SrClF (P4/nmm): setting the mean nearest-neighbour distance by changing the share of Sr replaced by Ba

At which share of Sr replaced by Ba does the mean nearest-neighbour distance of SrClF (P4/nmm) reach 2.7913 Å, within 0.0070 Å? Calculations with PBE in VASP answer this. Only the values 0, 25, 50, 75 and 100 % can be sampled in the calculations.

The starting point is 100 %. It gives 2.8605 Å. Run one used the outermost setting, and the value came out too high. The remaining settings are all on one side. The search moved to 50 %. This run gave 2.7681 Å.

The target lies between the results at 50 % and 100 %. The next run is at 75 %, between the two. It gives 2.7900 Å. This value is close enough to the target. The search is complete after three runs.

The runs are collected in the table that follows, in the order they were carried out.

```
share replaced (%)  mean nearest-neighbour distance (Å)
100                                              2.8605
50                                               2.7681
75                                               2.7900
```